I want the thickness of a film with (110) faces that brings the maximum atomic spin moment of NiCu (CsCl type) to 0.397 μB, within 0.005 μB, and I find it through PBE calculations in GPAW. Only the following settings can be used for a run: 4, 6, 8 and 10 Å.

At 10 Å, the first calculation yields 0.379 μB.

Because the first run, at the end of the range, gave a value that was too low, I could only move in one direction. I chose 6 Å and obtained 0.394 μB.

This result is close enough to the target of 0.397 μB, and I end the search after two runs.